Runs at different values of the pressure were performed with optB88-vdW in SIESTA in order to bring the minimum direct gap of BaSrPt2O6 (P-6m2) to 1.975 eV, within 0.005 eV. The geometries were not relaxed in these calculations but had been optimized earlier with r2SCAN. The settings accessible to the calculations are restricted to 0, 2.5, 5 and 7.5 GPa.

A first run at 0 GPa gives 1.906 eV.

A value that was too low was obtained at the extreme setting used first, so that only one side of the range was left to be searched. The calculation with 5 GPa gave 1.972 eV. At 5 GPa, the value of 1.972 eV meets the target of 1.975 eV, after two runs in total.